# Setting the band gap of YIn2N3 (C2/c) by means of the biaxial strain in the (001) plane

Calculations with VASP at the PBEsol level were used to find the biaxial strain in the (001) plane for which the band gap of YIn2N3 (C2/c) lies within 0.01 eV of 1.18 eV. Only a fixed set of settings could be run, namely -4.5, -3, -1.5 and 0 %.

The first run, at 0 %, gave 0.96 eV.

Since the first result, taken at the outermost setting, was too low, only one direction was left to explore. The next run used −3 % and returned 1.18 eV. With this value inside the tolerance, I ended the search, having made two runs.